# Searching among crystals that contain chromium for a wanted maximum atomic spin moment

Using PBEsol in Quantum ESPRESSO 7.5, we calculate the maximum atomic spin moment of one candidate at a time, looking among 14 crystals that contain chromium for one that gives 2.82 μB within 0.06 μB. The table below lists the volume per atom of each candidate, taken from earlier calculations.

| candidate | structure | volume per atom (Å³) |
|---|---|---|
| ZrCrN2 | R-3m | 10.0 |
| Nb2CrCN2 | P-3m1 | 10.0 |
| CuCrO2 | C2/m | 10.5 |
| Cr4Sn2CN | P-3m1 | 12.4 |
| TiVCrN3 | P-3m1 | 8.7 |
| CrAuS2 | R-3m | 18.3 |
| Ta3NbCr2C6 | Pmm2 | 10.3 |
| MnCrAsP | P3m1 | 13.8 |
| CrAuO2 | C2/m | 11.6 |
| Sr2CrFeSe6 | Fm-3m | 22.9 |
| NbCr4C5 | R-3m | 8.9 |
| CrSb2O6 | P-31m | 11.6 |
| Sr2CrCuO4 | P4/mmm | 13.1 |
| KCrS2 | R-3m | 19.6 |

When we look at earlier results for crystals that contain chromium, a larger volume per atom tends to go with a larger maximum atomic spin moment. That gives us a sensible way to choose.

Starting with NbCr4C5, we get a maximum atomic spin moment of 1.26 μB.

Too low. The next candidate should have a larger volume per atom, so we take CrAuS2, at 18.3 Å³, and get 2.56 μB.

If the volume per atom and the result were linked by a straight line, the target would sit at about 20.2 Å³. We choose KCrS2, whose volume per atom of 19.6 Å³ is closest, and get 2.73 μB.

To bring the value up toward the target, we try Sr2CrFeSe6, with a larger volume per atom of 22.9 Å³. The result is 2.79 μB.

This is within the tolerance of the target, so this crystal is the one we were looking for.